## VReTe2S2 (P-6m2): finding the biaxial strain in the (0001) plane that gives the wanted mean nearest-neighbour distance

At which biaxial strain in the (0001) plane does the mean nearest-neighbour distance of VReTe2S2 (P-6m2) come to 2.535 Å, within 0.001 Å? We run PBE+D3(BJ) calculations in VASP 6.6.1 to find out. We restrict the search to 0, +1, +2 and +3 %, since the setup allows runs at these settings only.

The first result is 2.541 Å, at +1 %.

The last run leaves the value too high. It is known that stretching a crystal usually moves its atoms apart. Accordingly, the next run takes 0 %, giving 2.536 Å. The value is close enough to 2.535 Å, so no further runs follow.